Screening of crystals of space group P-3m1 for a given volume per atom

Calculations with r2SCAN in GPAW were used to find which of 9 crystals of space group P-3m1 has a volume per atom of 14.234 Å³, within 0.600 Å³. We calculated one candidate at a time. Each candidate is listed below with its known mean atomic mass.

| candidate | mean atomic mass (u) |
|---|---|
| CsInI2 | 125.38 |
| ScF3 | 25.49 |
| Li2GaRhO4 | 31.31 |
| La2O3 | 65.16 |
| Sn2PbSe3 | 113.59 |
| CaGa2H2 | 36.31 |
| Si2C | 22.73 |
| CaCd2P2 | 65.37 |
| Rb2PtC2 | 78.01 |

Among crystals of space group P-3m1, a higher mean atomic mass mostly goes with a larger volume per atom, according to earlier results. We use this to guide the search.

The first candidate was Sn2PbSe3, with a volume per atom of 27.900 Å³. With the result above the target, we turned to CaCd2P2, whose mean atomic mass of 65.37 u is lower. It yielded 22.420 Å³. Since the value was above the target, we chose a crystal with a lower mean atomic mass. The choice was CaGa2H2, at 36.31 u, which gave 14.372 Å³. It is therefore the crystal that was looked for. The search required three runs.